# Picking a crystal by its band gap among crystals of three elements

The task: find, among 9 crystals of three elements, a crystal whose band gap is 2.247 eV within 0.200 eV. We run HSE06 in VASP 6.6.1, one candidate at a time.

Earlier calculations provide the mean nearest-neighbour distance for every candidate, listed in the following table.

```
candidate         structure  mean nearest-neighbour distance (Å)
AlGa3Ru2                 C2                                2.556
Ga4SbAs3                 Pm                                2.479
AlCuO2             P6_3/mmc                                1.876
Ga3InS6                  P1                                2.274
ZnPbP2                I-42d                                2.450
Sc2Ge2O7               C2/m                                1.802
Al3GaP4                Amm2                                2.367
AlBN2                   R3m                                1.638
BaSnO3     cubic perovskite                                2.233
```

Among crystals of three elements, a larger mean nearest-neighbour distance has mostly gone with a smaller band gap in earlier results. That guides which candidate we try. The first candidate is Sc2Ge2O7, and its band gap comes out as 6.377 eV. Too high. We move to a larger mean nearest-neighbour distance and take Ga4SbAs3, with 2.479 Å, which gives 0.512 eV. The linear estimate from the last two results is a mean nearest-neighbour distance of about 2.279 Å. Of those left, Ga3InS6 is nearest at 2.274 Å: 2.948 eV. From the last two results, a straight line gives a mean nearest-neighbour distance of about 2.333 Å. Closest among the rest is Al3GaP4 at 2.367 Å, which gives 2.288 eV. So this crystal is the one we were looking for.